The question is which of 12 crystals that contain hafnium has a maximum zone-centre phonon frequency without LO shift of 851 cm⁻¹, within 10 cm⁻¹. It is answered by calculating the maximum zone-centre phonon frequency without LO shift of the candidates one by one, with r2SCAN in the unnamed code. Before the search is started, the mean atomic mass is known for every candidate, as shown below.

<table>
<tr><th>candidate</th><th>mean atomic mass (u)</th></tr>
<tr><td>Sr2HfSiO6 (Fm-3m)</td><td>47.8</td></tr>
<tr><td>HfCuN2 (P3m1)</td><td>67.5</td></tr>
<tr><td>HfVWC2 (R3m)</td><td>87.5</td></tr>
<tr><td>Sr2HfGeO6 (Fm-3m)</td><td>52.2</td></tr>
<tr><td>HfO2 (Pnma)</td><td>70.2</td></tr>
<tr><td>HfSiS4 (I4_1/amd)</td><td>55.8</td></tr>
<tr><td>HfTi3Ge2 (I4mm)</td><td>77.9</td></tr>
<tr><td>BaSrHfTiO6 (F-43m)</td><td>54.7</td></tr>
<tr><td>HfNb2VN4 (P-6m2)</td><td>58.9</td></tr>
<tr><td>MgHfIn2O6 (P-3m1)</td><td>52.8</td></tr>
<tr><td>Sr2HfSnO6 (Fm-3m)</td><td>56.8</td></tr>
<tr><td>HfTa2C3 (P-3m1)</td><td>96.1</td></tr>
</table>

For crystals that contain hafnium, the mean atomic mass and the maximum zone-centre phonon frequency without LO shift have mostly moved in opposite directions in earlier results: a higher mean atomic mass went with a lower maximum zone-centre phonon frequency without LO shift. The next candidate is chosen on this basis.

1. A value of 822 cm⁻¹ is obtained for BaSrHfTiO6, the first candidate.
2. A lower mean atomic mass should bring the value up, so Sr2HfGeO6 is chosen, with 52.2 u. Its result is 850 cm⁻¹.

This crystal is therefore the one that was looked for, and the search is complete.